For SiC (P3m1), we search for the biaxial strain in the (11-20) plane that yields a band gap of 2.77 eV within 0.01 eV, running mBJ calculations in VASP. The structures we use had previously been relaxed with a different method, r2SCAN. Runs are available at 0, +0.75, +1.5 and +2.25 % and at no other settings.

The first run, at 0 %, gives 2.92 eV. With the first run at the edge of the range and its value too high, every remaining candidate lies on one side. The search turns to +1.5 % and obtains 2.76 eV. This meets the target of 2.77 eV within the tolerance, so no further runs are needed.